### Finding a target electron affinity within films that contain sulfur

Among 11 films that contain sulfur, we look for an electron affinity of 3.96 eV, allowing a tolerance of 0.07 eV. The electron affinity is computed with HSEsol in VASP, one candidate at a time. Relaxation of the crystal structures had been carried out earlier, with PBE.

For each candidate, the band gap from earlier calculations is given in the table below.

| candidate | crystal structure | film | band gap (eV) |
|---|---|---|---|
| CdS(110) | zinc blende | 4.1 Å | 3.042 |
| SnPb4SeS4(100) | I4mm | 8.5 Å | 1.725 |
| MgZnSeS(11-20) | P3m1 | 8.1 Å | 3.538 |
| SnPbTeS(11-20) | R3m | 6.6 Å | 0.779 |
| AgBiS(010) | Pnma | 6.6 Å | 1.073 |
| Sn2SeS(11-20) | R-3m | 8.4 Å | 1.403 |
| SnS(010) | Pnma | 8.0 Å | 1.557 |
| GaCuS2(110) | I-42d | 7.6 Å | 2.494 |
| Zn2SeS(10-10) | P6_3mc | 6.8 Å | 2.607 |
| PdPtS2(100) | P2/m | 9.2 Å | 1.115 |
| AuPS4(100) | I-4 | 13.1 Å | 1.199 |

Among films that contain sulfur, a larger band gap has mostly gone together with a smaller electron affinity in earlier results, and the choice of candidates is guided by this.

A first calculation for CdS(110) yields 3.65 eV. Because this is too low, the search moves to Zn2SeS(10-10), a crystal with a smaller band gap of 2.607 eV. Its result is 3.79 eV. Since the result is too low, the next candidate should have a smaller band gap. We choose GaCuS2(110), with 2.494 eV, and obtain 3.73 eV. Against the expected trend, GaCuS2(110) moves the result away from the target, which shows that the band gap is not all that counts. We continue the search. Since the result is too low, the next candidate should have a smaller band gap. We choose SnPb4SeS4(100), with 1.725 eV, and obtain 3.35 eV. Contrary to the rule of thumb, SnPb4SeS4(100) takes the result further from the target. The band gap evidently does not decide alone, and we continue. Since the result is too low, the next candidate should have a smaller band gap. We choose SnPbTeS(11-20), with 0.779 eV, and obtain 4.02 eV. This value agrees with the target of 3.96 eV within the tolerance, so this crystal is the one looked for.